### Finding the biaxial strain in its plane that gives SnBiSbTe4 (single layer) a chosen mean nearest-neighbour distance

Our goal: tune the biaxial strain in its plane until the mean nearest-neighbour distance of SnBiSbTe4 (single layer) comes to 3.0512 Å, to within 0.0010 Å. Each run is a PBEsol calculation done in VASP 6.6.1. The list of possible settings is short: -1, 0, +1 and +2 %. Nothing outside that list can be run.

At 0 %, our first calculation comes out at 3.0350 Å.

The value so far is too low. We know that stretching a crystal usually moves its atoms apart, so the next setting should be on the side this points to. That is +2 %, and it gives 3.0512 Å.

This is close enough to 3.0512 Å, and we can stop after two runs.